Which of 12 point defects in crystals that contain oxygen comes to a change in volume per atom of 8.797 %, give or take 0.300 %? To find out, HSE06 calculations in the unnamed plane-wave code are run for one candidate at a time. For each candidate the distance to the site's neighbours is already known from earlier calculations, and these values are collected in the following table.

| candidate | crystal structure | defect | mean distance to neighbours (Å) |
|---|---|---|---|
| InAgSe2O8 | C2/m | S-doped, cell of 48 atoms | 2.11 |
| SrRuP2O8 | C2/m | Si-doped, cell of 36 atoms | 1.62 |
| Sc2Ge2O7 | C2/m | Si-doped, cell of 33 atoms | 1.64 |
| CaGe2O5 | P-1 | 10% Se | 2.38 |
| Ti4Bi2O11 | C2/m | P-doped, cell of 34 atoms | 2.20 |
| In2Ge2O7 | C2/m | 16.7% Si | 1.64 |
| Nb2O5 | C2/c | 8.33% V | 1.93 |
| Na3InP2O8 | C2/m | Ge-doped, cell of 56 atoms | 1.75 |
| Ga4InCu3O8 | Pmm2 | Zn-doped, cell of 32 atoms | 2.10 |
| BaCu2O2 | I4_1/amd | Ag-doped, cell of 30 atoms | 2.08 |
| ZnGaNO | Pca2_1 | Se-doped, cell of 32 atoms | 2.38 |
| Sr3MoO6 | P2_1/c | Se-doped, cell of 40 atoms | 2.65 |

Earlier results for point defects in crystals that contain oxygen show that those with a larger distance to the site's neighbours mostly have a larger change in volume per atom, and this guides the choice of candidates.

1. First to be calculated is S-doped InAgSe2O8, which comes out at 3.621 %.
2. The value is too low, which points to a larger distance to the site's neighbours. The next choice, CaGe2O5 with 10% Se at 2.38 Å, yields 8.672 %.

The value is close enough to the target of 8.797 %, so the search ends with this crystal.